Question: at which biaxial strain in the (0001) plane does the mean nearest-neighbour distance of MgGeN2 (R-3m) reach 2.062 Å, within 0.003 Å? Calculations with PBEsol in Quantum ESPRESSO are used to answer it. Only the following settings can be checked: -1.5, 0, +1.5 and +3 %.

First, at 0 %: 2.080 Å. The value so far is too high. Since stretching a crystal usually moves its atoms apart, the next run moves to −1.5 %, which gives 2.061 Å. Since this is within tolerance, the search ends after two runs.